Suppose we need the band gap of CrMoGe2Te6 (single layer) to be 0.27 eV, within 0.01 eV. We find the biaxial strain in its plane that achieves this by calculating with PBEsol in SIESTA 5.4.2 at one setting after another. The structures themselves come from an earlier relaxation with PBE, not from the method used for the properties. Runs were not possible at arbitrary settings. We could use -2, 0, +1 and +2 % and no others.

We begin at 0 % and obtain 0.21 eV.

That is lower than we want. One run alone does not show which way the setting should change, so a second run follows at +2 %, giving 0.27 eV.

This result meets the target within the tolerance, so we stopped the search at this point.